Dependence of the density of Mo2TeSe3 (P3m1) on the biaxial strain in the (0001) plane

This section determines the biaxial strain in the (0001) plane that brings the density of Mo2TeSe3 (P3m1) to 7.43 g/cm³, to within 0.02 g/cm³, using PBE+D3(BJ) as implemented in VASP. Calculations are available only at the settings -1.6, -0.8, 0, +0.8 and +1.6 %.

The search begins at +1.6 %, where the result is 7.23 g/cm³.

The value so far is too low. Since stretching a crystal usually lowers its density, the next run used 0 %, which gave 7.42 g/cm³. This meets the target of 7.43 g/cm³ within the tolerance, and the search concludes after two runs.